Search for a target density of states near the Fermi level among crystals of space group C222

The aim is to find, among 11 crystals of space group C222, one with a density of states near the Fermi level of 0.495 states/eV per atom to within 0.010 states/eV per atom. Candidates are calculated one after another using PBEsol in GPAW 26.7.0. The geometries come from an earlier relaxation with PBE.

The mean atomic mass is already known for every candidate and is listed below.

```
candidate,mean atomic mass (u)
NbW2Si6,70
TiTa2Si6,64
Ti2NbSi6,40
In8AuSb,124
Zr2Ni2PtRuSi4,71
WGe2O6,47
AuSn8Sb,127
Zr2Ni2IrRuSi4,71
Ta2NbGe6,99
Ta2MoSi6,70
AuBi8Sb,199
```

Previous results show a trend within crystals of space group C222: a higher mean atomic mass mostly goes with a higher density of states near the Fermi level. The search uses this to choose.

1. First in line is Ta2MoSi6. Its calculated density of states near the Fermi level is 0.316 states/eV per atom.
2. A higher mean atomic mass is needed after this low result, and In8AuSb, at 124 u, is calculated next, giving 0.480 states/eV per atom.
3. A linear estimate puts the target at a mean atomic mass of about 129 u. Of the remaining crystals, AuSn8Sb is nearest, at 127 u, and it yields 0.498 states/eV per atom.

Since its value falls within the tolerance, this crystal is the one sought.